Goal: a lattice parameter a of 3.97 Å (within 0.01 Å) for Ge (P6_3/mmc), to be reached by adjusting the pressure. All runs used PBEsol in Quantum ESPRESSO. Settings available for the runs: 0, 1.5, 3 and 4.5 GPa. Nothing in between could be run.

First run at 0 GPa: 4.00 Å.

The value so far was too high. Since pressure usually shortens the lattice parameters, the next run used 1.5 GPa, on the side this pointed to, and gave 3.97 Å. The result lay within the tolerance, so the search stopped there.